Question: at which biaxial strain in the (001) plane does the mean nearest-neighbour distance of Co2Ni3Si10 (I4/mmm) reach 2.2755 Å, within 0.0010 Å? Calculations with PBEsol in VASP 6.6.1 answer it. Runs are available only at -4.5, -3, -1.5 and 0 %.

At 0 %, the first run gives 2.2931 Å. So far the value is too high. The search moves to -1.5 % because stretching a crystal usually moves its atoms apart. Result: 2.2827 Å. The last two runs, joined by a straight line, point to about -2.5 %. The closest available setting is -3 %, which gives 2.2749 Å. This meets the target of 2.2755 Å. No further runs.